## Tuning the mean nearest-neighbour distance of V2SiC (R-3m) by thickness of a film with (11-20) faces

The aim is to find the thickness of a film with (11-20) faces at which the mean nearest-neighbour distance of V2SiC (R-3m) reaches 2.0841 Å, within 0.0030 Å. Calculations with PBEsol in VASP are used to answer this. Because the runs were restricted to 4.3, 5.7, 7.2 and 8.6 Å, intermediate settings are not considered here.

Starting at 4.3 Å, the calculation returns 2.0580 Å.
Because the opening run at the extreme end of the range already produced a value below the target, the search could move in one direction only. At 5.7 Å the result was 2.0855 Å.
With this value inside the tolerance, no further runs are needed.